We want to find, among 13 crystals of space group Pmm2, a crystal whose Young's modulus is 66 GPa, allowing 2 GPa. The Young's modulus is calculated for one candidate after another with GFN1-xTB in tblite 0.8.0. Earlier calculations give the volume per atom of each candidate, as listed below.

| candidate | volume per atom (Å³) |
|---|---|
| In2AsP | 27.27 |
| Si2GeSn | 24.67 |
| B4SbAsP2 | 13.29 |
| Al4GaInAs4P2 | 22.38 |
| NbMo3Se8 | 19.23 |
| Al4As3P | 21.54 |
| Al6AsP5 | 21.45 |
| Ga3InSbN3 | 15.89 |
| Al8AsP7 | 21.45 |
| Al2Ga2AsP3 | 22.03 |
| AlGaIn2P4 | 23.84 |
| TaWMo2Se8 | 19.07 |
| Al3In3AsP5 | 23.72 |

For crystals of space group Pmm2, earlier results suggest that where the volume per atom is larger, the Young's modulus is mostly lower. That points us toward the next candidate.

The search begins with Ga3InSbN3, whose Young's modulus turns out to be 102 GPa.

That is too high, so we turn to a crystal with a larger volume per atom: TaWMo2Se8, whose volume per atom is 19.07 Å³. It gives 72 GPa.

Treating the last two results as lying on a straight line, we expect the target near a volume per atom of 19.71 Å³. We take NbMo3Se8, whose volume per atom of 19.23 Å³ is closest, and get 54 GPa.

After three runs, the search ends without a match. Going by the results so far and the rule we used to guide the search, the crystal we want should have a volume per atom between 19.07 Å³ and 19.23 Å³. None of the untried candidates lies in that interval. The closest result was that of TaWMo2Se8, at 72 GPa.